### Candidates among crystals of two elements for a chosen density

The aim is to find which of 14 crystals of two elements has a density of 4.254 g/cm³, to within 0.400 g/cm³. The density is calculated for one candidate at a time with AM05 in VASP 6.6.1. For each candidate, the mean atomic mass is known in advance:

```
candidate             mean atomic mass (u)
TaSe2 (CdI2 type)                      113
In2Au (antifluorite)                   142
GaF (zinc blende)                       44
SiO2 (P6_422)                           20
ZnS (P6_3mc)                            49
HfC (rock salt)                         95
ScGe (Cmcm)                             59
ZrS (rock salt)                         62
InBi (P4/nmm)                          162
Cu3N (ReO3 type)                        51
TaN (rock salt)                         97
BN (zinc blende)                        12
NiO (rock salt)                         37
TiPt (CsCl type)                       121
```

The choice is guided by earlier results for crystals of two elements: in these, the density is mostly higher where the mean atomic mass is higher.

The first calculation, for ZrS, gives a density of 5.955 g/cm³. The result exceeds the target, so a crystal with a lower mean atomic mass is needed. GaF, with 44 u, gives 3.342 g/cm³. The result falls short of the target, so a crystal with a higher mean atomic mass is needed. Cu3N, with 51 u, gives 6.330 g/cm³. Since this lies above the target, the next candidate is ZnS, with a lower mean atomic mass of 49 u. It gives 4.170 g/cm³. That matches the target of 4.254 g/cm³, and the search stops after four runs.